The question is which of 9 crystals that contain sulfur has an effective electron mass of 0.297 mₑ, within 0.020 mₑ. I calculated the effective electron mass one candidate at a time with rev-vdW-DF2 in VASP.

Earlier calculations give the minimum direct gap of each candidate, listed in the table below.

| candidate | structure | minimum direct gap (eV) |
|---|---|---|
| W4TeS7 | R3m | 1.51 |
| PbS | rock salt | 0.39 |
| Sn8TeSe5S2 | Pm | 0.70 |
| GeBi3SbS7 | P3m1 | 0.52 |
| Ge2Sn2TeSeS2 | Pm | 0.56 |
| Si3GeS8 | I-42m | 1.32 |
| Pb3SO6 | Cmcm | 2.67 |
| Sn8TeS7 | Cm | 0.97 |
| Al2SeS | R3m | 2.28 |

I chose the next candidate using a trend from earlier results: for crystals that contain sulfur, a larger minimum direct gap mostly means a larger effective electron mass.

The first candidate is Si3GeS8, and its effective electron mass comes out as 0.493 mₑ. This is too high, so a crystal with a smaller minimum direct gap is next: Ge2Sn2TeSeS2, with 0.56 eV. It gives 0.480 mₑ. Since the value is too high, the next choice is PbS, whose minimum direct gap is smaller at 0.39 eV. The result is 0.146 mₑ. Fitting a straight line to the last two results, the target should be at a minimum direct gap of roughly 0.47 eV. The closest remaining candidate is GeBi3SbS7 (0.52 eV), which gives 0.225 mₑ. After four runs, I have to stop here without a match. Going by the results so far and the rule I used to choose candidates, the crystal I'm after should have a minimum direct gap between 0.52 eV and 0.56 eV, but none of the candidates I haven't tried yet falls in that range. The closest I got was 0.225 mₑ for GeBi3SbS7.